For BN (zinc blende), the task is to find the strain along [001] under uniaxial stress at which the minimum direct gap equals 8.658 eV to within 0.020 eV. The runs below are PBE calculations done in VASP. The runs can only be made at the following settings: 0, +1.2, +2.4 and +3.6 %.

As a starting point, we take 0 %. The result is 8.781 eV.

The first run was made at an extreme setting, and the result was above the target. This leaves settings on one side only. We therefore try +2.4 % next and obtain 8.553 eV.

If we draw a straight line through the last two results, it meets the target at roughly +1.3 %. We use the closest setting, +1.2 %, and obtain 8.666 eV.

This is within the tolerance, so the search ends after three runs.